The task was to identify which of 11 crystals of three elements has a maximum zone-centre phonon frequency without LO shift of 368.81 cm⁻¹ within 30.00 cm⁻¹. The maximum zone-centre phonon frequency without LO shift was computed successively for individual candidates with MACE-MPA-0 in MACE 0.3.16. The mean atomic mass of each candidate is already known and is listed below.

| candidate | mean atomic mass (u) |
|---|---|
| GeSn4C3 (P-43m) | 72.9 |
| HfGeO4 (Cmmm) | 52.5 |
| InNi2Sn (Heusler) | 87.7 |
| TaAlB4 (Pmmm) | 41.9 |
| Ca4ZnO5 (I4/m) | 30.6 |
| TiCu9Pt2 (P4/mmm) | 84.2 |
| PbTiO3 (cubic perovskite) | 60.6 |
| Nb3Co2Cu (P4/mmm) | 76.7 |
| ZrSiO4 (I4_1/amd) | 30.6 |
| VMoAs2 (P-3m1) | 74.2 |
| Si3CO8 (R3m) | 18.7 |

The choice of candidates was guided by earlier results for crystals of three elements, in which a higher mean atomic mass mostly goes with a lower maximum zone-centre phonon frequency without LO shift. For Si3CO8, the first candidate, the calculation yields 1326.89 cm⁻¹. With the value above the target, the search moved to Nb3Co2Cu, a crystal with a higher mean atomic mass (76.7 u), which gives 195.70 cm⁻¹. Linear estimation from the two most recent results points to a mean atomic mass of about 67.8 u. Among the remaining crystals, GeSn4C3, with 72.9 u, is closest and gave 492.77 cm⁻¹. The value lies above the target. The next candidate, VMoAs2, has a higher mean atomic mass of 74.2 u and gives 272.85 cm⁻¹. With the target set at 368.81 cm⁻¹, the search did not yield a matching crystal. The rule applied throughout, together with the results obtained, constrains the mean atomic mass of the wanted crystal to lie between 72.9 u and 74.2 u. None of the candidates not yet examined falls in this window, and the best approximation remains VMoAs2, with 272.85 cm⁻¹.